The question addressed is which of 11 crystals of 5 elements reaches a band gap of 0.819 eV, within 0.100 eV. The band gap is obtained candidate by candidate from LDA calculations in VASP. The candidates and their formation energy, as known from earlier calculations, are given in the table below.

```
candidate              formation energy (eV/atom)
ZnCd3TeSe2S (Cm)                           −0.528
Li2SnBiAsS6 (P3)                           −0.649
BaSrZrPdO6 (F-43m)                         −2.808
KCaHfNbO6 (F-43m)                          −3.311
Zr2HfTaNb4W4 (Pmm2)                        −0.018
LaScAlInO6 (R3)                            −3.270
Zn8Cd2TeSe4S5 (Pm)                         −0.684
CsPbIBrCl (Pmmm)                           −1.469
LaYTaNbO8 (C2)                             −3.601
Li2MgSiSe3S (Cm)                           −1.040
Sn2Pb2Te2SeS (P4/mmm)                      −0.343
```

In earlier results for crystals of 5 elements, the crystals with a higher formation energy mostly have a smaller band gap. The search makes use of this.

The first calculation, for Li2SnBiAsS6, gives 0.362 eV. The value is below the target. A lower formation energy is therefore sought, and Li2MgSiSe3S (−1.040 eV/atom) is calculated next, giving 2.412 eV. Drawing a straight line through the two most recent results, one expects the target at a formation energy of roughly −0.736 eV/atom. Among those left, Zn8Cd2TeSe4S5 (−0.684 eV/atom) is nearest, and its result is 0.855 eV. The search among the crystals is therefore complete, with this crystal meeting the target of 0.819 eV.